# Searching among bismuth-doped crystals for a target substitution energy

We search 11 bismuth-doped crystals for one whose substitution energy equals 7.67 eV within 0.30 eV. Each candidate requires a calculation with PBEsol, carried out in the unnamed plane-wave code. The table below lists the distance to the site's neighbours of every candidate, taken from earlier calculations.

```
candidate  crystal structure                      defect  mean distance to neighbours (Å)
Pt2SiGe               P2_1/m  Bi-doped, cell of 32 atoms                             2.84
TiO2                I4_1/amd  Bi-doped, cell of 30 atoms                             2.16
In3Au2Sn                 R3m  Bi-doped, cell of 24 atoms                             2.92
SiB3                    Imma  Bi-doped, cell of 64 atoms                             2.20
HfTi3CN3                 R3m  Bi-doped, cell of 32 atoms                             2.34
Hf3N4                  I-43d  Bi-doped, cell of 28 atoms                             2.43
MoN                   P6_3mc  Bi-doped, cell of 32 atoms                             2.39
Si                      Ia-3  Bi-doped, cell of 64 atoms                             2.70
Si2GeSn                P-6m2  Bi-doped, cell of 32 atoms                             2.69
Ta3Nb5N8                  Pm  Bi-doped, cell of 32 atoms                             2.39
CaRu4Sn6               I-42m  Bi-doped, cell of 33 atoms                             2.69
```

Among bismuth-doped crystals, a larger distance to the site's neighbours has mostly been found together with a lower substitution energy in earlier results. The search makes use of this. Starting with Bi-doped Si, the substitution energy is found to be 1.26 eV. The result falls short of the target. The next candidate therefore has a smaller distance to the site's neighbours: Bi-doped SiB3 (2.20 Å), which gives 2.72 eV. The value is below the target, which points to a smaller distance to the site's neighbours. Accordingly, Bi-doped TiO2 (distance to the site's neighbours 2.16 Å) is calculated and gives 7.67 eV. This crystal is therefore the one that was sought, and the search ends here.